A crystal with a target density among crystals of space group Fmm2

Which of 12 crystals of space group Fmm2 has a density of 3.63 g/cm³, within 0.30 g/cm³? I worked through them one at a time with PBEsol calculations in VASP.

Here are the candidates with their known mean atomic mass:

```
candidate	mean atomic mass (u)
Rb2Zr2Au2PN3	82.0
Si2Ge3Pb2C	87.6
Si3C	24.1
Si3Pb	72.9
Ta2W2C3N	97.5
Sc2B2SbP3	40.8
Zn2Cd2TeSeS2	78.3
Al2Ga2Bi3As	111.9
Ag12SnSb3	111.2
NbWMo5	108.1
SnPb3TeSe2S	132.2
TiZnCu2Se2S2	57.8
```

Earlier results for crystals of space group Fmm2 suggest that the density is mostly higher when the mean atomic mass is higher. That guided my choice.

The first run, on Si2Ge3Pb2C, gives 6.49 g/cm³. With the value too high, the next candidate is TiZnCu2Se2S2, with a lower mean atomic mass (57.8 u). It yields 4.84 g/cm³. The straight line through the last two points hits the target around a mean atomic mass of 35.9 u. Sc2B2SbP3 is closest among the rest, with 40.8 u, and gives 3.73 g/cm³. This crystal is the one I was searching for.